### Which pressure brings the density of KBrO3 (R3m) to a set value?

You vary the pressure for KBrO3 (R3m) until its density comes to 3.727 g/cm³ within 0.020 g/cm³. The calculations run in GPAW 26.7.0 with r2SCAN. You can run the calculation only at 0, 1.5, 3 and 4.5 GPa.

At 3 GPa, the first calculation yields 3.609 g/cm³. The current value is too low. From physics we know that pressure raises the density, so 4.5 GPa is the sensible next choice. It yields 3.732 g/cm³. With this result the search is complete.